Locating a desired ionisation energy among films that contain aluminium

To find which of 9 films that contain aluminium has an ionisation energy of 5.20 eV within 0.01 eV, I calculated the candidates one by one using VASP 6.6.1 at the PBE level. Earlier calculations give the band gap for every candidate, as shown below.

| candidate | crystal structure | film | band gap (eV) |
|---|---|---|---|
| AlGa2AsPN(010) | – | 7 Å, As at the surface | 1.7 |
| Al2GaSb2As(100) | Imm2 | 4.3 Å | 1.5 |
| AlGaIn2Sb4(010) | Cm | 4.5 Å | 1.1 |
| AlIn4As5(010) | Cm | 8.6 Å | 1.0 |
| AlIn2Sb3(100) | I-4m2 | 9.2 Å | 0.8 |
| AlBAs2(110) | C2/m | 3.5 Å | 0.3 |
| Al2Ga3As4P(11-20) | R3m | 8.1 Å | 1.2 |
| Al2InN3(11-20) | – | 10 Å, In at the surface | 1.1 |
| Al4Ga6Sb5P5(11-20) | – | 9 Å, P at the surface | 0.5 |

The choice was guided by earlier results for films that contain aluminium, in which a larger band gap mostly came with a higher ionisation energy.

A first calculation for AlGa2AsPN(010) gave 5.42 eV. As the result was above the target, the next candidate needed a smaller band gap. Al2Ga3As4P(11-20), with 1.2 eV, gave 5.20 eV. The calculation for Al2Ga3As4P(11-20) gave 5.20 eV, which meets the target of 5.20 eV.